The strain along [0001] under uniaxial stress at which CoIr (R-3m) reaches a target volume per atom

At which strain along [0001] under uniaxial stress does the volume per atom of CoIr (R-3m) come to 12.27 Å³, within 0.02 Å³? We determine this with PBEsol in VASP. Only the settings -2.4, -1.2, 0, +1.2 and +2.4 % are open to calculation.

The first run, at 0 %, gives 12.45 Å³. The value so far is too high. Since stretching a crystal usually gives it more volume, the next run moves to -2.4 %, which gives 12.26 Å³. With this value inside the tolerance, no further run is needed.